Pressure as a route to a target band gap in SrCaSn2O6 (Fm-3m)

Calculations with PBE+D3 in SIESTA 5.4.2 are used to find the pressure at which SrCaSn2O6 (Fm-3m) has a band gap of 1.42 eV. A deviation of up to 0.03 eV is accepted. The available settings are 0, 2.5, 5 and 7.5 GPa, and no others can be run.

The first run, at 0 GPa, gives 0.80 eV. The first result, from a setting at the edge of the range, falls short of the target. What is left lies on one side of that setting. The run with 2.5 GPa follows, and its result is 1.01 eV.

A straight line through the last two points crosses the target at about 7.4 GPa. Of the available settings, 7.5 GPa is nearest. It gives 1.40 eV. With 1.40 eV at 7.5 GPa, the target of 1.42 eV is met. In total, three runs were made.

The table below lists every run described above, in the order in which it was made.

```
pressure (GPa)  band gap (eV)
0                        0.80
2.5                      1.01
7.5                      1.40
```